We looked for the biaxial strain in the (0001) plane that brings the strain normal to the plane of AlAs (wurtzite) to 0.72 %, with a tolerance of 0.10 %, using rev-vdW-DF2 in CP2K 2026.2. Only the settings -3, -1.5, +1.5 and +3 % were possible for the runs.

We started at +3 % and got −1.19 %. Since a crystal that is stretched in a plane usually gets thinner across it and our value was too low, it made sense to try +1.5 % next. That run gave −0.62 %.

A linear estimate based on the last two runs gives about −2.0 %. We ran −1.5 %, as close to that as possible, and obtained 0.66 %. This meets the target of 0.72 % within the tolerance, which ends the search.